Which of 12 films with (11-20) faces has a surface energy of 1.46 J/m², within 0.05 J/m²? Candidates are calculated one at a time with PBEsol in VASP.

The mean nearest-neighbour distance of every candidate is known from earlier calculations and is listed below.

| candidate | crystal structure | film | mean nearest-neighbour distance (Å) |
|---|---|---|---|
| CaSb2O6(11-20) | P-31m | 5.3 Å | 1.9646 |
| InNiAuSn(11-20) | P3m1 | 4.1 Å | 2.5413 |
| AlGaAsN(11-20) | R3m | 7.1 Å | 2.0095 |
| LiNbO3(11-20) | R-3 | 7.8 Å | 1.8898 |
| Bi2TeSe(11-20) | R-3m | 4.7 Å | 2.7436 |
| AlBN2(11-20) | R3m | 8.5 Å | 1.5947 |
| AgAuI2(11-20) | R3m | 4.6 Å | 2.6744 |
| BeO(11-20) | wurtzite | 8.1 Å | 1.5869 |
| MgCu3(11-20) | R-3m | 5.4 Å | 2.4710 |
| AlBSbAs(11-20) | R3m | 5.8 Å | 2.1283 |
| GaAgO2(11-20) | R-3m | 7.5 Å | 1.9477 |
| Zr2HfS6(11-20) | P-3m1 | 7.0 Å | 2.4542 |

Among films with (11-20) faces, earlier results show that a larger mean nearest-neighbour distance mostly goes with a lower surface energy. This guides the choice of candidates. Starting with AlGaAsN(11-20), the result is 0.31 J/m². This is too low, so the next candidate has a smaller mean nearest-neighbour distance: AlBN2(11-20), with 1.5947 Å. It gives 1.35 J/m². To raise the result, BeO(11-20) is tried, with a smaller mean nearest-neighbour distance of 1.5869 Å. It gives 1.58 J/m². After three runs, the search stops with no crystal found. The results and the guiding rule place the required mean nearest-neighbour distance between 1.5869 Å and 1.5947 Å. None of the remaining candidates lies there, and the nearest value obtained is 1.35 J/m², for AlBN2(11-20).